## Biaxial strain in the (001) plane required for a target density in NbMoC2 (Pmm2)

At which biaxial strain in the (001) plane does NbMoC2 (Pmm2) have a density of 7.902 g/cm³, within 0.005 g/cm³? This is determined with CHGNet 0.3.0 calculations in the chgnet package. Runs are possible only at -0.5, 0, +0.5 and +1 %.

The search begins at 0 %, with a result of 7.977 g/cm³. Stretching a crystal usually lowers its density. As the value is too high, +0.5 % is the next setting to try. It gives 7.913 g/cm³.

Right direction, too short a step. At +1 % the result is 7.887 g/cm³. Look at +0.5 % and +1 %. No other setting lies between them. The target of 7.902 g/cm³ falls between their results. But both results miss the tolerance. So the search ends with +0.5 % as the closest, at 7.913 g/cm³. Drawing a straight line between the two results gives about +0.71 %.